Band gap among crystals of space group Cm that contain sulfur

The task is to find, among 11 crystals of space group Cm that contain sulfur, one with a band gap of 1.40 eV, within 0.05 eV. Candidates are calculated one by one with PBE in the unnamed plane-wave code. Below are the candidates with their mean nearest-neighbour distance, taken from earlier calculations.

| candidate | mean nearest-neighbour distance (Å) |
|---|---|
| Cd5Te4S | 2.7716 |
| ZnBe3Te2SeS | 2.2893 |
| In2Te2S | 2.6612 |
| Mg5HgSe2S4 | 2.5007 |
| Zn4Cd2Te2SeS3 | 2.4776 |
| MgCd5S6 | 2.5330 |
| Sn4Se5S3 | 2.6681 |
| In8TeSeS6 | 2.5812 |
| Tl3AsSeS2 | 2.6293 |
| Cd5Se2S3 | 2.5889 |
| K2Na2H4SeS3 | 1.8813 |

For crystals of space group Cm that contain sulfur, mean nearest-neighbour distance and band gap mostly move in opposite directions in earlier results. A larger mean nearest-neighbour distance thus points to a smaller band gap. This rule is limited to crystals of space group Cm that contain sulfur.

First comes Mg5HgSe2S4. The calculated band gap is 1.56 eV. The result is above the target, so we pick a crystal with a larger mean nearest-neighbour distance. This is MgCd5S6, with 2.5330 Å. It yields 1.40 eV. The result matches the target within the tolerance. The search ends with this crystal after two runs.